# Selecting among crystals of space group Pmc2_1 by volume per atom

This section follows a search through 11 crystals of space group Pmc2_1 for a volume per atom of 16.12 Å³, with a tolerance of 0.10 Å³, where each candidate was calculated in turn with PET-OMat-S in UPET. For every candidate, the table below gives the mean atomic mass, which was known beforehand.

| candidate | mean atomic mass (u) |
|---|---|
| AlBP2 | 25 |
| SiGeSn2N4 | 49 |
| Pt2SiGe | 123 |
| ZrNbSi2 | 60 |
| V2SiGe | 51 |
| VPt2Si3 | 88 |
| InAlSb2 | 96 |
| Al2CoNi | 43 |
| NiRuSi2 | 54 |
| TiIrSi2 | 74 |
| ScGaN2 | 36 |

Among crystals of space group Pmc2_1, a higher mean atomic mass has mostly gone along with a larger volume per atom in earlier results, which served as a guide in this search.

The first calculation, for InAlSb2, gives a volume per atom of 33.23 Å³.

To bring the value down, the search moves to a lower mean atomic mass and takes AlBP2 (25 u), which gives 16.03 Å³.

The value is close enough to 16.12 Å³ to identify this crystal as the one sought, after two runs.